To find the crystal among 12 crystals that contain silicon whose band gap is 1.0 eV, within 0.2 eV, the candidates were calculated one by one with GPAW 26.7.0 at the r2SCAN+D3(BJ) level. The geometries were not relaxed as part of these calculations, but had been relaxed beforehand with PBEsol. The table below lists the known mean atomic mass of all the candidates.

| candidate | mean atomic mass (u) |
|---|---|
| Ba3Al3Si2GeH3 (R3) | 52.1 |
| MgSiN2 (R-3m) | 20.1 |
| Si2SnO6 (C222) | 30.1 |
| BeSiP2 (R3m) | 24.8 |
| SnSiO4 (P6_3) | 35.1 |
| SrSi2 (R-3m) | 47.9 |
| Si2CN4 (P2_1/m) | 17.7 |
| MgSiN2 (I-42d) | 20.1 |
| MgSiN2 (Pna2_1) | 20.1 |
| Si2GeSn2Pb (P3m1) | 95.6 |
| SiC (zinc blende) | 20.0 |
| BaAlSiH (P3m1) | 48.4 |

Since earlier results for crystals that contain silicon show that a higher mean atomic mass generally comes with a smaller band gap, this was used as a guide in the search.

1. Starting with SiC, the band gap comes out as 1.7 eV.
2. As this is too high, a crystal with a higher mean atomic mass was needed, so Si2SnO6 (mean atomic mass of 30.1 u) came next and gave 4.0 eV.
3. Contrary to the rule of thumb, the result for Si2SnO6 went away from the target, showing that the mean atomic mass is not all that counts, and so the search carries on. Because the last result is too high, Ba3Al3Si2GeH3 was taken next, as its mean atomic mass of 52.1 u is higher, and the calculation gives 0.9 eV.

As this falls within the allowed deviation from 1.0 eV, this crystal is the one that was sought, and the search stopped here.